I looked for the isotropic strain at which HfSi (Pnma) has a shortest interatomic distance of 2.456 Å, allowing 0.002 Å either way, using PBEsol in the unnamed plane-wave code. Only the settings -2.7, -0.83, 0 and +0.2 % can be run, and no values in between.

A first run at -0.83 % gave a value of 2.429 Å. It is known that stretching the lattice lengthens the bonds. As the value was too low, the next run used 0 %, and the result was 2.451 Å. Drawing a straight line through the last two results, one arrives at about +0.19 %. The closest setting available is +0.2 %, and it gave 2.456 Å. With this result the target is met within the tolerance, after three runs.